Selection by mean nearest-neighbour distance among crystals that contain cobalt

MACE-MPA-0 calculations in MACE, one candidate at a time, seek a mean nearest-neighbour distance of 2.126 Å (within 0.020 Å) among 12 crystals that contain cobalt.

The candidates, with their known mean atomic mass:

```
candidate   structure  mean atomic mass (u)
CoAgRu2        P6/mmm                  92.2
ZrGa5Co        P4/mmm                  71.3
Zr2MnCoSe2        R3m                  75.7
TiCo6AgC2      P4/mmm                  53.3
CoNi             Pmmn                  58.8
MnFe2CoB2        Fmm2                  41.2
CoCuRh4O8       F-43m                  47.3
CoRuSi2          P2_1                  54.0
CoAuSn2         P-3m1                 123.3
Co2Ir       CdI2 type                 103.4
HfAl8Co4       I4/mmm                  48.5
CoNiCu             Cm                  60.4
```

For crystals that contain cobalt, earlier results link a higher mean atomic mass mostly to a larger mean nearest-neighbour distance. The search uses this to choose candidates.

1. First candidate: CoRuSi2, giving 2.328 Å.
2. This is too high, so a crystal with a lower mean atomic mass comes next: MnFe2CoB2, with 41.2 u. It gives 2.124 Å.

With the result inside the tolerance of the target, this crystal is the one sought. The search took two runs.